Using the unnamed code with r2SCAN, we calculate the net spin moment per atom of 11 crystals that contain scandium one at a time until one comes within 0.030 μB of 0.405 μB. The structures used here come from a prior relaxation with PBEsol.

The table below summarizes what earlier calculations give for the density of states near the Fermi level of each candidate.

| candidate | DOS within 0.2 eV of the Fermi level (states/eV per atom) |
|---|---|
| PrScZnAg (P4mm) | 1.056 |
| ScVSn2 (Pmn2_1) | 0.409 |
| Sc2AlFeO6 (Fm-3m) | 0.337 |
| ScCrH2 (Pmmm) | 0.288 |
| ScMnBC (P4mm) | 0.351 |
| ScTiO3 (R-3c) | 0.236 |
| YScFe4 (F-43m) | 0.747 |
| ScMnCo (Imma) | 0.797 |
| ScFeBC (P4mm) | 0.439 |
| ScCoH2 (Pmmm) | 0.433 |
| La2ScFeO6 (P4/mmm) | 0.183 |

Looking at earlier results for crystals that contain scandium, a higher density of states near the Fermi level usually comes with a larger net spin moment per atom. The search makes use of this.

Our first calculation, for ScMnCo, yields 0.824 μB. That is too high, so we turn to a crystal with a lower density of states near the Fermi level: ScVSn2, whose density of states near the Fermi level is 0.409 states/eV per atom. It gives 0.407 μB. This crystal fits the target of 0.405 μB, which ends the search.